Dependence of the mean nearest-neighbour distance of InN (zinc blende) on strain along [110] under uniaxial stress

A target mean nearest-neighbour distance of 2.1894 Å, with a tolerance of 0.0004 Å, is set for InN (zinc blende). The required strain along [110] under uniaxial stress is located by calculations with PBE in CP2K. Only the settings -1.5, 0, +1.5 and +3 % are available for runs.

A value of 2.1963 Å results from the initial run at 0 %. The value obtained so far is too high. Since stretching a crystal usually moves its atoms apart, -1.5 % was run next, and 2.1896 Å was obtained. This lies within the tolerance of the target, and the search is stopped here.